## Computational screening of crystals of space group P3m1 by mean nearest-neighbour distance

The aim is a mean nearest-neighbour distance of 2.33 Å (within 0.02 Å) among 10 crystals of space group P3m1. LDA calculations in VASP treat one candidate at a time. The mean atomic mass of each candidate is already known and listed below.

```
candidate,mean atomic mass (u)
GeSn6C5,70.4
In2SbN,91.4
Al6As5N,45.9
ZrHfTiN3,59.9
HfTaCrN3,75.6
ZnCdAsCl,72.0
Cd6TeSe3S2,91.9
LiBTe2,68.2
Si3Pb3C2,91.2
Ag2RhIr,127.7
```

The choice of candidates relies on a trend from earlier results for crystals of space group P3m1: a higher mean atomic mass mostly goes with a larger mean nearest-neighbour distance.

Starting with Ag2RhIr yields 2.67 Å. A lower mean atomic mass is needed, and Si3Pb3C2 (91.2 u) is calculated next, returning 2.32 Å. This identifies the crystal sought, which concludes the search.